We want the biaxial strain in the (0001) plane at which AlBAsN (R3m) has an elastic constant C44 of 68.92 GPa, with a tolerance of 0.60 GPa. Each run is a PBEsol calculation in Quantum ESPRESSO. Runs can be done at -3, -2, -1 and 0 %, and at no other setting.

The first run, at 0 %, gives 70.76 GPa.

The result of the first run, made at the edge of the range of settings, was above the target. This leaves settings on one side only. Of these, -2 % is run next, with the result 63.19 GPa.

The target lies between the results at -2 % and 0 %. So the next run is at -1 %, which lies between them. It gives 69.24 GPa.

The value is close enough to the target of 68.92 GPa, so no further run is needed.

The following table summarizes every run above, listed in the sequence in which it was done.

| strain (%) | C44 (GPa) |
|---|---|
| 0 | 70.76 |
| -2 | 63.19 |
| -1 | 69.24 |